Calculations with r2SCAN in VASP 6.6.1 are used to locate the strain along [010] under uniaxial stress at which the volume per atom of PdPtSi2 (Pmn2_1) reaches 14.855 Å³ to within 0.020 Å³. Runs are limited to -3, -1.5, 0, +1.5 and +3 %, and no intermediate settings are available.

We begin at 0 %, which gives 14.947 Å³.

So far the value is too high. It is known that stretching a crystal usually gives it more volume. The search therefore moves to −1.5 %, which gives 14.854 Å³.

This lies within the tolerance, and the search is complete after two runs in total.

Between the runs, the value 14.855 Å³ itself would correspond to roughly −1.48 %.